### Screening films with (100) faces that contain germanium for a target work function

We search 13 films with (100) faces that contain germanium for a crystal whose work function is 4.65 eV to within 0.03 eV. Each candidate is calculated separately with PBE, using VASP.

Earlier calculations provide the mean nearest-neighbour distance of all candidates, listed here.

| candidate | crystal structure | film | mean nearest-neighbour distance (Å) |
|---|---|---|---|
| Ni4Si3Ge(100) | – | 10 Å, Ge at the surface | 2.31 |
| WSiGe(100) | I4mm | 4.9 Å | 2.53 |
| LaPt2SiGe(100) | P4/nmm | 8.7 Å | 2.60 |
| Pd3GeSn2(100) | – | 9 Å, Ge at the surface | 2.64 |
| ScAuGe(100) | P4/nmm | 4.8 Å | 2.70 |
| TiCuGe(100) | Cmcm | 7.5 Å | 2.50 |
| DyFe2Ge2(100) | I4/mmm | 4.0 Å | 2.49 |
| Si2Ge3Pb(100) | I-4m2 | 4.1 Å | 2.55 |
| NiPtSiGe(100) | P2_1 | 4.9 Å | 2.39 |
| Ti2Si3Ge(100) | C2 | 8.5 Å | 2.56 |
| CuPt2Ge3(100) | – | 12 Å, Cu at the surface | 2.44 |
| Pt2SiGe(100) | Pmn2_1 | 5.5 Å | 2.43 |
| NbNi2Ge(100) | Pmmn | 6.0 Å | 2.46 |

Earlier results for films with (100) faces that contain germanium show that those with a larger mean nearest-neighbour distance mostly have a smaller work function, and we use this to guide the choice. The search begins with LaPt2SiGe(100), for which the work function is 4.01 eV. Since the result is below the target, the next candidate should have a smaller mean nearest-neighbour distance. We choose NiPtSiGe(100) (2.39 Å), which gives 4.67 eV. This crystal meets the target within the tolerance, and no further candidates need to be checked.